Sought is the biaxial strain in the (001) plane that brings the volume per atom of NbCrCN (P4/mmm) to 10.426 Å³, to within 0.020 Å³, as calculated with SevenNet-l3i5 in SevenNet 0.13.0. Only the following settings are available: 0, +0.8, +1.6 and +2.4 %.

Starting at 0 %, the result is 10.184 Å³.

Next step: +1.6 %, chosen because the value is too low and stretching a crystal usually gives it more volume. This run gives 10.435 Å³.

Since this lies within the tolerance of the target value, no further runs are needed.

For exactly 10.426 Å³, interpolation between the runs suggests about +1.543 %.